Calculations with PBE in SIESTA were performed for one candidate at a time, in order to identify among 11 films with (11-20) faces one whose ionisation energy is 6.169 eV, within 0.100 eV. The structures used had been relaxed beforehand with r2SCAN. The candidates are listed below together with their band gap, as determined in earlier calculations.

| candidate | crystal structure | film | band gap (eV) |
|---|---|---|---|
| AlInP2(11-20) | R3m | 6.0 Å | 0.667 |
| ScAlO3(11-20) | R-3 | 10.0 Å | 3.504 |
| InP(11-20) | wurtzite | 6.3 Å | 1.350 |
| NaLuS2(11-20) | R-3m | 7.7 Å | 2.510 |
| LaY3O6(11-20) | P3m1 | 7.4 Å | 3.211 |
| AlGa2Sb2As(11-20) | P3m1 | 8.5 Å | 0.881 |
| Zn2SeS(11-20) | P3m1 | 9.7 Å | 2.557 |
| Ba2PCl(11-20) | R-3m | 6.9 Å | 0.612 |
| Si3Sn(11-20) | P3m1 | 6.0 Å, H-capped | 2.059 |
| KNO3(11-20) | R3m | 11.0 Å | 2.906 |
| Na2PtC2(11-20) | P-3m1 | 4.5 Å | 0.908 |

In the search, use was made of the tendency, seen in earlier results for films with (11-20) faces, of a larger band gap to go mostly with a higher ionisation energy.

The calculation for KNO3(11-20), taken first, gave 5.785 eV. A crystal with a larger band gap was needed after this low value, and LaY3O6(11-20), at 3.211 eV, was calculated, giving 4.034 eV. Against the rule of thumb, LaY3O6(11-20) led away from the target. The band gap is thus not the sole factor, and further candidates were considered. As the value fell short of the target, ScAlO3(11-20), whose band gap is larger at 3.504 eV, was calculated next and gave 6.180 eV. At 6.180 eV, the result for ScAlO3(11-20) meets the target, and the search was concluded after three runs.